We look for the strain along [100] under uniaxial stress that gives Fe2Ni9Pt (P4/mmm) a density of 10.012 g/cm³, within 0.005 g/cm³, using PBE calculations in VASP. The available runs cover -2, -1, 0, +1 and +2 % and nothing in between.

The search opens at 0 %, where the result is 10.069 g/cm³. So far the result is too high, and stretching a crystal usually lowers its density. That points the search toward +1 %, where the value becomes 10.042 g/cm³. A linear estimate from the last two results points to about +2.1 %. We run the nearest available setting, +2 %, and get 10.011 g/cm³. With the target reached within the tolerance, no further runs are needed. In total the search took three runs.

All of the runs discussed above are gathered here in the order they were performed.

| strain (%) | density (g/cm³) |
|---|---|
| 0 | 10.069 |
| 1 | 10.042 |
| 2 | 10.011 |